Target minimum direct gap in crystals of three elements: a candidate search

A minimum direct gap of 3.7 eV, with a tolerance of 0.1 eV, is to be found among 11 crystals of three elements. Each candidate is calculated separately with PBEsol in Quantum ESPRESSO. From earlier calculations, formation energy is available for every candidate and is given in the table below.

```
candidate	formation energy (eV/atom)
Sr3GaN3 (P6_3/m)	-0.76
Ga2InN3 (I4/mmm)	0.00
Li2GeO3 (Cmc2_1)	-2.03
Zr3Si3N8 (R3)	-1.24
Mg5Zn2Se7 (Immm)	-1.00
HfInAu (half-Heusler)	-0.44
Li5Br4F (I4/mmm)	-1.78
Zr2HfO6 (C2)	-3.20
SrCN2 (R-3m)	-0.91
Ga5As3N2 (C2)	-0.27
YAgTe2 (P3m1)	-0.87
```

Earlier results for crystals of three elements indicate that those with a higher formation energy mostly have a smaller minimum direct gap, and the choice was guided by this.

For Sr3GaN3, taken as the first candidate, 0.7 eV is obtained. This is too low, so a crystal with a lower formation energy is taken next: Li2GeO3, with a formation energy of −2.03 eV/atom. It gives 3.8 eV. This is therefore the crystal that was being looked for, with the target of 3.7 eV met within tolerance.